Tuning the volume per atom of BAs (zinc blende) through the biaxial strain in the plane normal to [111]

The biaxial strain in the plane normal to [111] is varied until the volume per atom of BAs (zinc blende) lies within 0.03 Å³ of 13.25 Å³. The volume per atom is obtained with PBEsol in the unnamed plane-wave code. Only the settings -2.5, -2.08, -1.25, -0.83, 0 and +0.42 % are available for calculation.

At −0.83 %, the first run yields 13.35 Å³. The last result was too high. The relevant physical fact is that stretching a crystal usually gives it more volume. Accordingly, −1.25 % was chosen next. This run gave 13.25 Å³. The target is met within the tolerance. The search ends with this run.